**Mean nearest-neighbour distance of MgZnSeS (P3m1) as a function of pressure**

Calculations with PET-MAD-S 1.6+D3(BJ) in UPET are used to find the pressure that gives MgZnSeS (P3m1) a mean nearest-neighbour distance of 2.3925 Å, with a tolerance of 0.0040 Å. Runs are available at 0, 1.5, 3 and 6 GPa and at no intermediate or further settings.

Starting at 0 GPa, the calculated value is 2.4193 Å.

The result so far is too high. Since pressure usually brings the atoms closer together, the next run used 1.5 GPa, which gave 2.3996 Å.

The last step went in the right direction but not far enough, so the next run is at 6 GPa. It gives 2.3505 Å.

The results at 1.5 GPa and 6 GPa enclose the target. A run at 3 GPa, which lies between these settings, gives 2.3818 Å.

No available setting meets the target. The neighbouring settings 1.5 GPa and 3 GPa give results on either side of 2.3925 Å, both outside the tolerance. 1.5 GPa comes closest with 2.3996 Å, and linear interpolation places the target at about 2.1 GPa.